Finding the thickness of a film with (0001) faces that gives ZnSnO3 (R-3) a target electron affinity

The electron affinity of ZnSnO3 (R-3) depends on the thickness of a film with (0001) faces, and LDA runs in CP2K are used to find where it reaches 5.509 eV, within 0.050 eV. The crystal structures were relaxed beforehand with a different method, r2SCAN. Only the settings 4.7, 9.4, 14 and 18.7 Å are supported for runs.

Starting at 4.7 Å, the run returns 4.702 eV.

Only settings on one side of the first run remain, since that run sat at the end of the range and fell below the target. Running 9.4 Å gives 5.278 eV.

Not far enough yet, so the search continues in the same direction to 14 Å, which gives 5.484 eV.

That lies within the tolerance, which ends the search.

For reference, the runs described above appear below in the order of execution.

```
thickness (Å),electron affinity (eV)
4.7,4.702
9.4,5.278
14,5.484
```